**Choosing the biaxial strain in the (001) plane to tune the basal-plane Drude plasma energy of Rh (fcc)**

At which biaxial strain in the (001) plane does the basal-plane Drude plasma energy of Rh (fcc) reach 10.14 eV, within 0.01 eV? Calculations with LDA (VWN) in FLEUR answer this. Prior to these runs, each structure was relaxed with PBEsol. We can run at -1.5, -0.75, +0.75 and +1.5 % and at no other setting.

First result: 10.28 eV, at -0.75 %. The value is too high. With only one point, the direction is unclear, so we try +0.75 %, which gives 10.20 eV. A straight line through the last two runs reaches the target near +1.87 %. The nearest available setting, +1.5 %, gives 10.14 eV. The target, 10.14 eV, is met within tolerance, and the search ends.